Calculations with PBE, run in Quantum ESPRESSO, are used to find the biaxial strain in the (0001) plane at which Rb2PdC2 (P-3m1) has an in-plane stress of -0.4 GPa to within 0.1 GPa. No settings other than -1.5, -0.75, +0.75 and +1.5 % are available for calculation.

The first run, at -1.5 %, gives -0.8 GPa.

So far the value is too low. It is known that more stretching needs more tensile stress. Accordingly, -0.75 % is tried next and gives -0.4 GPa. That meets the target of -0.4 GPa within the tolerance, and the search stops after two runs.